Finding the strain along [11-20] under uniaxial stress that gives Fe3Co (R-3m) a chosen density

This search uses PET-OMat-S in UPET to find the strain along [11-20] under uniaxial stress at which Fe3Co (R-3m) reaches a density of 8.79 g/cm³ within 0.01 g/cm³. Keep in mind that the search is limited to the settings -0.5, 0, +0.5 and +1 %, because runs can only be carried out at these.

At 0 %, the starting point, the calculation yields 8.82 g/cm³.

The result so far is too high. Since stretching a crystal usually lowers its density, the next setting should lie on the side that corrects this, so we ran +0.5 %, which gave 8.79 g/cm³.

This meets the target within the tolerance, and the search stops here. All together, two runs were made.